**The band gap of NaI (rock salt) as a function of pressure**

I sought the pressure at which the band gap of NaI (rock salt) comes to 5.25 eV with a tolerance of 0.03 eV, running HSE06 calculations in VASP at several settings. I did not relax the structures with the method used for the properties but beforehand, with r2SCAN. Calculations are available only at the following settings: 0, 1, 2, 3 and 4 GPa.

At 0 GPa, the starting point, the result is 4.71 eV. I began at one end of the range of settings, and the result there was too low. All remaining candidates lie on the opposite side, so the second run uses 2 GPa. It gives 5.00 eV. Drawing a straight line through the two most recent points, I expect the target at about 3.7 GPa. The nearest setting I can use is 4 GPa, giving 5.23 eV. This meets the target of 5.25 eV within the tolerance, which concludes the search.